We look among 9 crystals of four elements for an effective electron mass of 0.228 mₑ, within 0.010 mₑ. The effective electron mass is computed for a single candidate at a time, using PBE+D3(BJ) in PySCF 2.15.1. A separate method, PBEsol, was used earlier to relax the crystal structures. The band gap of every candidate is already known from earlier calculations. Here they are.

```
candidate    structure  band gap (eV)
Cd3PbTe2Se2         Cm          0.820
Cs4Hg2Te3S          Pm          1.768
Al4SbAs2P          R3m          0.490
CsKPb2Br6         Amm2          2.091
KLiH2S2          P-4m2          3.077
ZnCdSn2O6           R3          1.221
Cs2HgTeS        Pmc2_1          1.745
CsPbIBr2          Imma          1.425
Cs4Hg2TeS3          Pm          1.788
```

Earlier results for crystals of four elements show a pattern. Those with a larger band gap mostly have a larger effective electron mass. This guides the choice of the next candidate.

For Cs4Hg2Te3S, the first candidate, the effective electron mass is 0.424 mₑ.

To bring the value down, we need a smaller band gap. Cd3PbTe2Se2 has 0.820 eV and gives 0.228 mₑ.

That is close enough to 0.228 mₑ. The search among the crystals ends here.